Solution sheet: strain along [0001] under uniaxial stress and the density of states near the Fermi level of GePb3C2 (P3m1)

At which strain along [0001] under uniaxial stress does the density of states near the Fermi level of GePb3C2 (P3m1) reach 0.28 states/eV per atom, within 0.01 states/eV per atom? Calculations with PBE in FLEUR MaX-R8.1 answer this. The crystal structures were relaxed beforehand with a different method, PBEsol. The choice of setting is limited to 0, +1.5, +3 and +4.5 %.

We begin at +1.5 % and get 0.24 states/eV per atom.

The value is below the target. The direction is not yet known. A second run at +3 % gives 0.28 states/eV per atom. The result is close enough to 0.28 states/eV per atom. The search ends after two runs.